The search is for a crystal among 12 crystals of space group P3_121 whose mean nearest-neighbour distance is 2.14 Å, within 0.01 Å. Candidates are calculated one at a time with MACE-MPA-0 in MACE 0.3.16. The mean atomic mass of each candidate is already known and is listed below.

| candidate | mean atomic mass (u) |
|---|---|
| ZnPbO2 | 76 |
| GeO2 | 35 |
| GaBiO4 | 57 |
| BaZnO2 | 59 |
| Li2SiPbO4 | 39 |
| TiO2 | 27 |
| GaSbO4 | 43 |
| AlAsO4 | 28 |
| AlBiO4 | 50 |
| BPO4 | 18 |
| ZrO2 | 41 |
| Ga2O3 | 37 |

Earlier results for crystals of space group P3_121 show that those with a higher mean atomic mass mostly have a larger mean nearest-neighbour distance. This relation guides the choice among the candidates. The first candidate is AlAsO4, whose mean nearest-neighbour distance comes out as 1.72 Å. This is too low, so a crystal with a higher mean atomic mass comes next: BaZnO2, with a mean atomic mass of 59 u. It gives 2.14 Å. It is thus the crystal that was looked for.